### A screen of crystals that contain niobium by effective electron mass

This part of the data set asks which of 11 crystals that contain niobium has an effective electron mass of 0.55 mₑ, within 0.03 mₑ. The effective electron mass is calculated for one candidate at a time with PBEsol in ABINIT. Listed below is the band gap for each candidate, known from calculations carried out earlier.

| candidate | structure | band gap (eV) |
|---|---|---|
| NbAsO4 | Cmmm | 0.35 |
| Na2TaNbO6 | Fm-3m | 1.94 |
| Rb2TaNbO6 | Fm-3m | 1.73 |
| BaNaNbSnO6 | F-43m | 3.29 |
| Sr2NbBiO6 | I4/m | 2.15 |
| Cs2TaNbO6 | Fm-3m | 1.55 |
| NbGaO4 | P2/c | 3.10 |
| ScNbGe2O8 | I-4m2 | 3.18 |
| NbBiO4 | Cmmm | 1.38 |
| NbSbO4 | Cmmm | 0.36 |
| K2TaNbO6 | Fm-3m | 1.81 |

Among crystals that contain niobium, earlier results suggest that a larger band gap mostly goes with a larger effective electron mass. The search uses this to choose the next candidate. The first candidate is Rb2TaNbO6, and its effective electron mass comes out as 0.39 mₑ. The last result is too low, so a crystal with a larger band gap is next: Sr2NbBiO6, whose band gap is 2.15 eV. It gives 0.57 mₑ. This crystal meets the target of 0.55 mₑ, which ends the search.